In this exercise we ask at which biaxial strain in the (001) plane the volume per atom of Hf2Ti3C2N3 (I4/mmm) reaches 10.7 Å³, within 0.1 Å³. We answer it with optB86b-vdW calculations in VASP 6.6.1. For this exercise, a calculation can be done at 0, +0.8, +1.6 and +2.4 %, but not in between or beyond these values.

We start at +0.8 %. The result is 10.9 Å³. So far the result is too high. Here it helps that stretching a crystal usually gives it more volume. Following that, we move to 0 %, which gives 10.7 Å³. We are within the tolerance now, and the search stops.